The band gap of W4TeSe7 (Pm) as a function of biaxial strain in the (001) plane

The search concerns W4TeSe7 (Pm) and asks which biaxial strain in the (001) plane brings its band gap to 1.11 eV, within 0.01 eV. The answer is obtained from r2SCAN+D3(BJ) calculations in GPAW 26.7.0. Calculations are available only at -1.6, -0.8, 0, +0.8 and +1.6 %.

Starting at +1.6 %, the calculation gives 0.83 eV. A value that is too low at the very edge of the range leaves only one direction open. Accordingly, +0.8 % is tried next, with a result of 0.99 eV. The last two results, joined by a straight line, point to about +0.20 %. The nearest available setting is used, at 0 %, and gives 1.05 eV. A straight line through the last two runs reaches the target at about −0.80 %. The nearest available setting lies at −0.8 %, where the result is 1.08 eV. A straight line through the two most recent results suggests the target near −1.60 %. The closest available setting is at −1.6 %, and there the value is 1.11 eV. This is within the tolerance of the target, and the search ends here.